This search seeks the share of Na replaced by Rb for which NaF (rock salt) has an electronic permittivity of 2.04, with a tolerance of 0.01. Each run is a PBEsol calculation performed in VASP. Calculations are available only at the following settings: 0, 25, 50, 75 and 100 %.

Starting at 100 %, one obtains 2.14. The first run lay at the limit of the available settings, and its value is too high. Of the settings left, 75 % is taken next. The result is 2.09. A linear estimate from the two latest runs gives approximately 50 %. The nearest available setting is 50 %, where the result is 2.04. This agrees with the target of 2.04 within the tolerance, and the search ends after three runs.